# Crystals of space group R3m: looking for a chosen minimum optical phonon frequency

Among 14 crystals of space group R3m, we want one whose minimum optical phonon frequency comes to 266.73 cm⁻¹, within 4.00 cm⁻¹. Calculations run one candidate at a time with SevenNet-0 in SevenNet.

Earlier calculations give the volume per atom of each candidate, listed below.

<table>
<tr><th>candidate</th><th>volume per atom (Å³)</th></tr>
<tr><td>AlInCdO4</td><td>12.7</td></tr>
<tr><td>Ca2ClF3</td><td>17.3</td></tr>
<tr><td>HfMoCN</td><td>11.0</td></tr>
<tr><td>TiMoCN</td><td>10.0</td></tr>
<tr><td>Ti4CrFe2Co</td><td>13.2</td></tr>
<tr><td>LiAlSe2</td><td>23.6</td></tr>
<tr><td>ZrMoCN</td><td>11.2</td></tr>
<tr><td>Ga2In3As3N2</td><td>21.8</td></tr>
<tr><td>Sc2AlGa2N5</td><td>10.1</td></tr>
<tr><td>Hf4TiCN4</td><td>11.4</td></tr>
<tr><td>CoNi2RuSi8</td><td>13.7</td></tr>
<tr><td>Mg2Hg3SeS4</td><td>26.2</td></tr>
<tr><td>B2PN</td><td>8.7</td></tr>
<tr><td>LiMg2Co3O8</td><td>10.0</td></tr>
</table>

Past results for crystals of space group R3m point the way: a larger volume per atom has mostly come with a lower minimum optical phonon frequency, and the choice follows from that.

Our first calculation is for HfMoCN and gives 60.96 cm⁻¹. That is too low, so a crystal with a smaller volume per atom is next: B2PN, whose volume per atom is 8.7 Å³. It gives 264.77 cm⁻¹. That matches the target of 266.73 cm⁻¹, and the search ends after two runs.